For Li3NbCu4O8 (C2/m), the strain along [001] under uniaxial stress is varied until the density equals 5.405 g/cm³ within 0.004 g/cm³. Each run uses PBEsol in VASP. Only the settings -2.4, -1.2, 0, +1.2 and +2.4 % are accessible to the calculations.

The first run, at 0 %, gives 5.386 g/cm³. The current value is too low. Since stretching a crystal usually lowers its density, the next run moves to −1.2 %, which gives 5.408 g/cm³. With this result inside the tolerance of the target, the search is complete. Interpolated between the calculated points, exactly 5.405 g/cm³ lies at about −1.04 %.